At what biaxial strain in the (100) plane does the volume per atom of MgPb7S8 (P2/m) reach 23.82 Å³, within 0.04 Å³? We answer this with calculations using PBEsol in VASP 6.6.1. Only the following settings are available for runs: -3, -2, -1 and 0 %.

The first run, at 0 %, gives 24.72 Å³. At this stage the value is too high. Physics helps with the next step: stretching a crystal usually gives it more volume. We therefore choose -1 %, which gives 24.41 Å³. A straight line through the last two runs reaches the target at about -2.9 %. The nearest available setting is -3 %, which gives 23.82 Å³. The value falls within the tolerance, so no further runs are needed. In all, the search took three runs.